**Adjusting the biaxial strain in the (001) plane to set the band gap of Si2CN4 (Aea2)**

The aim was to find the biaxial strain in the (001) plane that brings the band gap of Si2CN4 (Aea2) to 4.29 eV, within a tolerance of 0.01 eV, on the basis of PBE+D3(BJ) calculations carried out in GPAW. Prior to these calculations, all structures were relaxed with PBE. Runs can be carried out only at 0, +1.2, +2.4 and +3.6 %, with no intermediate settings.

A first calculation at 0 % gives a value of 4.37 eV. With the first run placed at one end of the range of settings and its result too high, all remaining candidates lie on a single side. Among them, +1.2 % comes next, and it gives 4.36 eV.

The last step went in the right direction but not far enough, so we continued further to +2.4 %, which gives 4.29 eV. This agrees with the target of 4.29 eV within the tolerance, and the search therefore ends here.

Each of the runs mentioned above appears in the table below, which preserves the order of execution.

| strain (%) | band gap (eV) |
|---|---|
| 0 | 4.37 |
| 1.2 | 4.36 |
| 2.4 | 4.29 |